**Screening films that contain zinc for a target band gap**

Among 14 films that contain zinc, we look for one whose band gap lies within 0.1 eV of 1.8 eV. The calculations use Quantum ESPRESSO at the PBE level, one candidate at a time. Values of mean nearest-neighbour distance from earlier calculations are available for all candidates:

```
candidate          crystal structure                    film  mean nearest-neighbour distance (Å)
Hf4ZnSi(100)                    I422                   9.9 Å                                2.716
ZnGeN2(11-20)                    R3m                   6.4 Å                                1.856
Zn2Hg2SeS3(11-20)               P3m1                  10.2 Å                                2.402
Sr2ZnCdP2F2(100)                   –  8 Å, Cd at the surface                                2.430
Sr2MgZnP2F2(100)                   –  8 Å, Mg at the surface                                2.411
ZnAl2(0001)                        –  7 Å, Al at the surface                                2.633
ScZnInO4(11-20)                  R3m                   6.9 Å                                1.993
ZnNi(110)                     P4/mmm                   7.7 Å                                2.487
Zn5TeSe2S2(100)                I-4m2                   6.1 Å                                2.398
Ba3ZnP2S(110)                 P4/mmm                   6.6 Å                                2.704
MgZnO2(11-20)                   P3m1                   9.9 Å                                1.948
Zn4TeSe2S(11-20)                P3m1                  10.2 Å                                2.421
ZnCd2Se2S(010)                    Cm                   4.2 Å                                2.402
MnZn3(111)                Cu3Au type                   6.6 Å                                2.680
```

In earlier results for films that contain zinc, crystals whose mean nearest-neighbour distance is larger mostly have a band gap that is smaller. This trend steers the search.

The search starts with Hf4ZnSi(100). Its band gap comes out at 0.0 eV. The result lies below the target. We therefore move to a smaller mean nearest-neighbour distance and try ScZnInO4(11-20) (1.993 Å), which gives 1.8 eV. This crystal meets the target of 1.8 eV, which concludes the search after two runs.